Screening crystals that contain bismuth for a specified band gap

Out of 10 crystals that contain bismuth, the search looks for one with a band gap of 1.38 eV ± 0.10 eV. Each candidate is calculated in turn with HSE06 in VASP. The crystal structures were relaxed beforehand with PBEsol.

The following table gives the known mean atomic mass for all candidates.

| candidate | mean atomic mass (u) |
|---|---|
| TaBiTe4 (R-3m) | 150.05 |
| Mg2BiCl (R3m) | 73.26 |
| Ge2Bi2Te4Se (Cm) | 128.07 |
| AlInBi2 (P3m1) | 139.94 |
| Sr2ScBiO6 (P4/mmm) | 52.52 |
| BiSb6As (R3m) | 126.81 |
| LaSc2BiO6 (R3) | 53.38 |
| MgTiBi2O6 (R-3) | 58.61 |
| Ba6AgBiN2 (P-6m2) | 116.88 |
| AlGaBi2 (P3m1) | 128.67 |

Among crystals that contain bismuth, a higher mean atomic mass has mostly gone with a smaller band gap in earlier results, and the search uses this as a guide.

The first candidate is AlGaBi2, with a band gap of 0.00 eV. Too low, so the search moves to a lower mean atomic mass. Ba6AgBiN2, with 116.88 u, gives 0.00 eV. Since the result is below target, Mg2BiCl is chosen for its lower mean atomic mass of 73.26 u. It gives 0.59 eV. This result is too low. A crystal with a lower mean atomic mass is therefore next. This is LaSc2BiO6, with a mean atomic mass of 53.38 u. It gives 4.21 eV. A linear estimate from the last two results places the target near a mean atomic mass of 68.92 u. The closest remaining candidate is MgTiBi2O6, at 58.61 u, which yields 3.68 eV. The search closes here without a result. According to the results collected and the rule used to guide the search, a crystal meeting the aim would have a mean atomic mass from 58.61 u to 73.26 u, and no untried candidate lies in this range. The closest approach, 0.59 eV, belongs to Mg2BiCl.